The pressure at which Ga3InO6 (Cm) attains a given band gap

The task is to find the pressure that brings the band gap of Ga3InO6 (Cm) to 3.46 eV, within 0.02 eV, with HSE06@PBE calculations in GPAW. The calculations start from structures relaxed earlier with PBEsol. No settings other than 0, 1.5, 3, 4.5 and 6 GPa were accessible to the calculations.

At 0 GPa, the first run yields 3.21 eV.

The value from the first run, made at an extreme setting, lies below the target. With the search thus confined to one side, 1.5 GPa follows and gives 3.37 eV.

A linear estimate from the last two runs puts the target near 2.3 GPa. The closest setting available is 3 GPa, which gives 3.45 eV.

With this value inside the tolerance, no further runs are needed.